The aim is to find, among 13 crystals that contain barium, one with a transverse speed of sound of 3.698 km/s, to within 0.060 km/s. Candidates are calculated one after another with PBE, using the unnamed code.

Below, the candidates are listed with their known mean atomic masses.

```json
[
  {"candidate": "Ba2SrZr2SnO9", "structure": "Cmmm", "mean atomic mass (u)": 54},
  {"candidate": "BaCaRu2O6", "structure": "Fm-3m", "mean atomic mass (u)": 48},
  {"candidate": "BaHfSO2", "structure": "P4/mmm", "mean atomic mass (u)": 76},
  {"candidate": "BaSrTi2O6", "structure": "Fm-3m", "mean atomic mass (u)": 42},
  {"candidate": "BaSe", "structure": "rock salt", "mean atomic mass (u)": 108},
  {"candidate": "Ba3Zr2O7", "structure": "I4/mmm", "mean atomic mass (u)": 59},
  {"candidate": "Ba2GaSbO6", "structure": "P4/mmm", "mean atomic mass (u)": 56},
  {"candidate": "BaSrPb2O6", "structure": "Cmmm", "mean atomic mass (u)": 74},
  {"candidate": "BaHfAl2O6", "structure": "P4/mmm", "mean atomic mass (u)": 47},
  {"candidate": "BaSrPb2O6", "structure": "P4/mmm", "mean atomic mass (u)": 74},
  {"candidate": "BaSrGe2O6", "structure": "P4/mmm", "mean atomic mass (u)": 47},
  {"candidate": "BaSrHfTiO6", "structure": "F-43m", "mean atomic mass (u)": 55},
  {"candidate": "BaEuO2", "structure": "P4/mmm", "mean atomic mass (u)": 80}
]
```

In previous results for crystals that contain barium, the transverse speed of sound is mostly lower when the mean atomic mass is higher. That trend guides which candidate to try.

Candidate 1 is BaSrPb2O6 (P4/mmm). The calculation gives 2.656 km/s. Too low, so a lower mean atomic mass is wanted next. BaSrGe2O6, with 47 u, gives 4.105 km/s. Through the last two results a straight line suggests a mean atomic mass near 55 u. BaSrHfTiO6, at 55 u, is the nearest of the remaining candidates and gives 3.813 km/s. A linear estimate through the last two points gives a mean atomic mass of about 58 u. The remaining crystal closest to that is Ba3Zr2O7, at 59 u. It comes out at 3.309 km/s. The linear estimate from the last two results is a mean atomic mass of about 56 u. The closest remaining candidate is Ba2GaSbO6 (56 u). It gives 3.536 km/s. Summary after five runs: the wanted crystal should have a mean atomic mass somewhere between 55 u and 56 u, going by the results and the rule behind the search. The untried candidates all lie outside this range, so the search ends here. The closest value obtained was 3.813 km/s, for BaSrHfTiO6.